Calculations with PBE in GPAW were used to determine the pressure at which WSnO5 (I4mm) attains a lattice parameter c of 8.95 Å, within 0.02 Å. Only the settings 0, 1.5, 3 and 6 GPa are accessible in the present set of runs.

We started at 0 GPa, which gives 9.35 Å. At this stage the result was too high. It is known that pressure usually shortens the lattice parameters, so 1.5 GPa was chosen next, giving 9.25 Å. From a straight line through the two most recent points, the target lies at roughly 6.0 GPa. At 6 GPa, the closest setting available, we obtain 8.94 Å. No further settings were tried, as this value falls within the tolerance. The search thus required three runs.